### Pressure needed for the target density of ZrCo2Si2 (I4/mmm)

The task is to find the pressure giving ZrCo2Si2 (I4/mmm) a density of 7.3 g/cm³, to within 0.1 g/cm³. Runs are done with PBEsol in VASP 6.6.1. At present, runs can be done only at 0, 5, 10, 15 and 20 GPa.

At 0 GPa, the first run gives 6.7 g/cm³. The value so far is too low. Since pressure raises the density, the next run used 10 GPa, which gave 7.0 g/cm³. By a straight line through the last two points, the target lies near 20.0 GPa. At 20 GPa, the closest available, the result is 7.3 g/cm³. This is close enough to the target, and the search ends after three runs.